Out of 11 films that contain nickel, which one has a maximum atomic spin moment of 2.684 μB (within 0.050 μB)? To find out, we calculated the maximum atomic spin moment for the candidates one after the other, using PBEsol in GPAW. The table below lists the density of states near the Fermi level of each candidate, taken from earlier calculations.

| candidate | crystal structure | film | DOS within 0.2 eV of the Fermi level (states/eV per atom) |
|---|---|---|---|
| Co2Ni2Cu(001) | Immm | 18.6 Å | 1.14 |
| FeCo2NiB2(110) | Fmm2 | 7.2 Å | 0.91 |
| AlFe2Ni3(110) | – | 10 Å, Al at the surface | 0.70 |
| Al3Fe2Ni5(110) | – | 10 Å, Fe at the surface | 0.76 |
| Fe3Ni(111) | – | 8 Å, Fe at the surface | 1.28 |
| Co3Ni2(001) | C2/m | 7.7 Å | 1.31 |
| Cr3NiSb4(10-10) | P-3m1 | 6.8 Å | 0.59 |
| Fe3Ni5Pt2(101) | – | 10 Å, Pt at the surface | 0.85 |
| CoNiCu(100) | C2/m | 6.1 Å | 1.48 |
| FeNi(101) | P4/mmm | 6.1 Å | 0.92 |
| MnFeNiPd(110) | Pmm2 | 8.5 Å | 0.82 |

Among films that contain nickel, earlier results show that a smaller maximum atomic spin moment is mostly found where the density of states near the Fermi level is higher. This guided our choice. First we calculated Co2Ni2Cu(001): 1.862 μB. That falls short of the target. Moving to a lower density of states near the Fermi level, we tried Al3Fe2Ni5(110) at 0.76 states/eV per atom, which gives 2.936 μB. The linear estimate from the last two results is a density of states near the Fermi level of about 0.85 states/eV per atom. We chose Fe3Ni5Pt2(101), the nearest of those left at 0.85 states/eV per atom, and got 2.715 μB. This matches 2.684 μB within the tolerance, so the search is over.